Tuning the volume per atom of Ti2NbAl3Co2 (Pmm2) by strain along [100] under uniaxial stress

The question is at which strain along [100] under uniaxial stress the volume per atom of Ti2NbAl3Co2 (Pmm2) equals 14.640 Å³, to within 0.006 Å³. It is answered by PBE calculations carried out in VASP 6.6.1. Runs are available only at the following settings: -3.6, -2.4, -1.2 and 0 %.

The initial calculation at -3.6 % yields 14.528 Å³. The current result is too low. It is known that stretching a crystal usually gives it more volume. Accordingly, -1.2 % is chosen next. Result: 14.600 Å³.

A straight line through the two most recent results crosses the target at approximately +0.1 %. Calculated at 0 %: 14.644 Å³. This value lies within the tolerance around the target of 14.640 Å³, so the search stops here.